For RuO2 (rutile), the biaxial strain in the (001) plane is changed until the mean nearest-neighbour distance comes to 1.9192 Å, within 0.0020 Å. Method: PBEsol. Program: SIESTA. Runs are available only at -3.6, -2.4, -1.2 and 0 %.

First run: 0 %, giving 1.9347 Å. The value is too high, and stretching a crystal usually moves its atoms apart. So −1.2 % comes next. It gives 1.9193 Å. This is within the tolerance. The search ends.